Using PBEsol in the unnamed plane-wave code, we calculate the density of 8 crystals that contain niobium one by one until one reaches 5.9 g/cm³ within 0.1 g/cm³. The known mean atomic mass of all candidates appears in the table below.

```
candidate  structure  mean atomic mass (u)
Nb2GaC      P6_3/mmc                  66.9
NbSb              Cm                 107.3
NbAs            Imm2                  83.9
NbO2          rutile                  41.6
Nb2BS       P6_3/mmc                  57.2
NbP          WC type                  61.9
Nb3Te4        P6_3/m                 112.7
KNbO3           P4mm                  36.0
```

Among crystals that contain niobium, a higher mean atomic mass mostly goes with a higher density, according to earlier results. The search uses this to pick the next candidate.

Nb2BS comes first and gives 6.9 g/cm³. Since the value lies above the target, we choose a lower mean atomic mass and calculate KNbO3 (36.0 u), which gives 4.7 g/cm³. From a linear estimate, the target lies at a mean atomic mass of about 47.6 u. Among the candidates left, NbO2 is closest with 41.6 u, giving 5.9 g/cm³. It is the crystal the search is after, so no further candidate is checked.